# Finding a wanted minimum optical phonon frequency among crystals of space group P3m1

Which of 14 crystals of space group P3m1 has a minimum optical phonon frequency of 18 cm⁻¹, to within 2 cm⁻¹? We calculate the minimum optical phonon frequency one candidate at a time with PBE+D3(BJ) in VASP.

We already know the mean atomic mass of all candidates. It is listed here.

```
candidate,mean atomic mass (u)
LaInTe3,127.31
TiPI,68.58
Ga4SeS3,56.76
W4TeSe7,117.98
As2Te2ICl,94.57
Ga4Te3S,86.72
ScInSe3,79.34
Zr2Se3S,75.24
BeCdSeS,58.11
Zn2AsI,83.15
Zr2HfSeS5,66.69
Hf3SeS5,86.08
Ag4I3Cl,105.95
Be2PI,43.97
```

For crystals of space group P3m1, earlier results suggest that as the mean atomic mass rises, the minimum optical phonon frequency tends to fall. That helps in choosing which candidate to try. We start with Hf3SeS5, which gives 21 cm⁻¹. We need a lower value, so we choose Ga4Te3S with its higher mean atomic mass of 86.72 u. It gives 23 cm⁻¹. The result for Ga4Te3S moved away from the target, against the rule of thumb. So the mean atomic mass is not all that counts. We continue the search. We need a lower value, so we choose As2Te2ICl with its higher mean atomic mass of 94.57 u. It gives 25 cm⁻¹. The rule of thumb fails for As2Te2ICl, whose result lies further from the target. So the mean atomic mass is only part of the story, and we go on. Since the value is too high, we move to W4TeSe7, which has a higher mean atomic mass (117.98 u). The result is 18 cm⁻¹. This crystal meets the target of 18 cm⁻¹, so the search stops after four runs.